To find the pressure at which the melting point of TlBiS2 (R-3m) is 1274 K, within 10 K, I ran a series of calculations with r2SCAN in VASP 6.6.1. A machine-learned potential gave a first melting point, which was then corrected to r2SCAN. Runs are possible only at 0, 1, 2 and 4 GPa, so that is the set of settings to choose from.

The first setting was 2 GPa, with a result of 1227 K.
This was below the target, but with only one run I could not tell which direction to take, so I tried 1 GPa next and got 1118 K.
Moving to the other side, to 4 GPa, was the next step, since the last one had gone the wrong way. The result there was 1278 K.
Since this lies within the tolerance, the search was complete after three runs.
Interpolating between the runs, exactly 1274 K would be reached at about 3.84 GPa.